### Finding the biaxial strain in the (001) plane that gives Ir (fcc) the wanted basal-plane product of resistivity and mean free path

Using optB88-vdW in SIESTA, we look for the biaxial strain in the (001) plane at which the basal-plane product of resistivity and mean free path of Ir (fcc) equals 3.634 ×10⁻¹⁶ Ω m² to within 0.009 ×10⁻¹⁶ Ω m². Keep in mind that calculations are available only at -3, -1.5, +1.5 and +3 %, so the answer has to be one of these settings.

The first run, at -3 %, gives 3.804 ×10⁻¹⁶ Ω m².

Result of the first run, at an extreme setting: too high. Settings on one side are therefore excluded, and +1.5 % is run next. It gives 3.656 ×10⁻¹⁶ Ω m².

Since the last step helped but did not reach the target, we push on to +3 % and get 3.628 ×10⁻¹⁶ Ω m².

This meets the target of 3.634 ×10⁻¹⁶ Ω m² within the tolerance, so no further runs are needed.